# Searching crystals that contain vanadium for a target Debye temperature

Which of 12 crystals that contain vanadium has a Debye temperature of 201.60 K, within 20.00 K? I calculate the Debye temperature with PET-OMat-S in UPET, one candidate at a time. From earlier calculations, I already have the volume per atom for every candidate:

```
candidate  structure  volume per atom (Å³)
VZn2AsO7        C2/m                  12.5
Nb2V3WC3          R3                  12.3
VCo2Pb       Heusler                  14.4
NbVP2           Imm2                  14.8
VMoGe4        P2_1/m                  15.8
TaVCN         Pmn2_1                  10.1
ZrTiVSi6          P2                  14.6
Ta4VN5         P-6m2                  10.5
V4GeSn3         P2/m                  19.9
HfVN2            R3m                  12.9
Ti4V2CN        P-3m1                  13.1
KVSe2            R3m                  24.1
```

Earlier results for crystals that contain vanadium show that those with a larger volume per atom mostly have a lower Debye temperature. I used this to choose among the candidates.

I start with V4GeSn3, whose Debye temperature comes out at 269.03 K. The result is too high. I move to a larger volume per atom and try KVSe2 (24.1 Å³), which gives 214.74 K. With this result, the search is complete. This is the crystal I was after.